### Picking out one of the crystals that contain gallium by its density

Which of these 12 crystals that contain gallium has a density of 5.81 g/cm³, within 0.08 g/cm³? We find out by calculating density for one candidate after another with r2SCAN in VASP.

We start from the mean atomic mass of each candidate, which is already known:

| candidate | mean atomic mass (u) |
|---|---|
| Sc2GaInN4 (P-42m) | 41.31 |
| Sc3Al3GaIn4BN12 (P3) | 38.49 |
| GaTlS2 (I4/mcm) | 84.56 |
| GaNi (CsCl type) | 64.21 |
| CaGaGeH (P3m1) | 45.86 |
| Li8AlGa3Rh4 (P-43m) | 43.96 |
| Al2GaN3 (P3m1) | 27.62 |
| GaIn3S6 (R3) | 60.65 |
| GaIn3Te2S2 (F222) | 91.69 |
| AlGaIn3AsP4 (Cm) | 64.00 |
| GaCd2AgO4 (Aem2) | 58.30 |
| GaInSbP (P4mm) | 84.32 |

For crystals that contain gallium, a higher mean atomic mass has mostly gone with a higher density in earlier results, so that's a useful guide here.

We begin with Sc3Al3GaIn4BN12 and get a density of 5.06 g/cm³. Since the result is below the target, we pick CaGaGeH with its higher mean atomic mass of 45.86 u. That gives 4.35 g/cm³. So CaGaGeH took us further from the target, even though mean atomic mass said otherwise. Mean atomic mass is only a rough guide, and the search continues. Since the result is below the target, we pick AlGaIn3AsP4 with its higher mean atomic mass of 64.00 u. That gives 4.45 g/cm³. This is too low. A crystal with a higher mean atomic mass is next. This is GaInSbP, with a mean atomic mass of 84.32 u. It gives 5.70 g/cm³. Fitting a straight line through the last two results, we'd want a mean atomic mass of roughly 86.11 u. GaTlS2 comes closest among the rest at 84.56 u. It gives 5.85 g/cm³. That's within the tolerance of the target, so we have found our crystal.